Density of TiSn3S8 (R-3m) as a function of biaxial strain in the (11-20) plane

Problem: at which biaxial strain in the (11-20) plane does the density of TiSn3S8 (R-3m) reach 3.876 g/cm³, within 0.010 g/cm³? Calculations with r2SCAN in VASP answer this. Only the following settings are available for calculation: -2, -1, 0, +1 and +2 %.

At -2 %, the first run yields 4.112 g/cm³. With the value too high, the next setting is chosen on the side indicated by physics: stretching a crystal usually lowers its density. This gives -1 %, with the result 4.056 g/cm³. The linear estimate from the last two runs is about +2.2 %. The next run is at the nearest setting, +2 %, and gives 3.882 g/cm³. The tolerance is met, so no further run is needed.